The volume per atom of AlInSbP (R3m) depends on the biaxial strain in the (0001) plane, and the task is to find the setting at which it equals 27.3 Å³ within 0.1 Å³. All calculations use LDA in CP2K 2026.2. For this question, the available settings are -2, -1, 0, +1 and +2 %. Runs at any setting in between cannot be made.

The first calculation, at 0 %, gives 26.5 Å³.

Stretching a crystal usually gives it more volume, as is known from physics. With the current value too low, this fixes the side on which the next setting lies, and +2 % was therefore run. Its result was 27.3 Å³.

The value now agrees with the target of 27.3 Å³ within the tolerance, and the search is complete after two runs.